Selecting from crystals that contain gallium by Debye temperature

Among 12 crystals that contain gallium, one with a Debye temperature of 610.34 K, within 10.00 K, is sought. The Debye temperature is obtained with LDA in GPAW 26.7.0, one candidate per run. For each candidate, the mean nearest-neighbour distance from earlier calculations is given below.

```json
[
  {"candidate": "GaP (zinc blende)", "mean nearest-neighbour distance (Å)": 2.353},
  {"candidate": "GaAlAs2 (P3m1)", "mean nearest-neighbour distance (Å)": 2.437},
  {"candidate": "GaN (zinc blende)", "mean nearest-neighbour distance (Å)": 1.956},
  {"candidate": "GaSb (zinc blende)", "mean nearest-neighbour distance (Å)": 2.619},
  {"candidate": "AlGaSbP (Pmm2)", "mean nearest-neighbour distance (Å)": 2.445},
  {"candidate": "Ga3InSb4 (P-4m2)", "mean nearest-neighbour distance (Å)": 2.647},
  {"candidate": "GaAs (zinc blende)", "mean nearest-neighbour distance (Å)": 2.439},
  {"candidate": "AlGaS3 (R3c)", "mean nearest-neighbour distance (Å)": 2.364},
  {"candidate": "GaAs (wurtzite)", "mean nearest-neighbour distance (Å)": 2.435},
  {"candidate": "Li3Ga (Fm-3m)", "mean nearest-neighbour distance (Å)": 2.684},
  {"candidate": "LiGa2CuTe4 (I-4)", "mean nearest-neighbour distance (Å)": 2.558},
  {"candidate": "AlGa2P2N (I-4m2)", "mean nearest-neighbour distance (Å)": 2.183}
]
```

The candidates are crystals that contain gallium. For such crystals that contain gallium, earlier results link a larger mean nearest-neighbour distance with a lower Debye temperature in most cases. The choice relies on this link. For the first candidate, Li3Ga, the Debye temperature comes out as 372.11 K. The value falls short of the target, so the search moves to a smaller mean nearest-neighbour distance. AlGa2P2N, at 2.183 Å, gives 491.76 K. To bring the value up, GaN is calculated next, with a smaller mean nearest-neighbour distance of 1.956 Å. It yields 613.13 K. This crystal meets the target, which ends the search.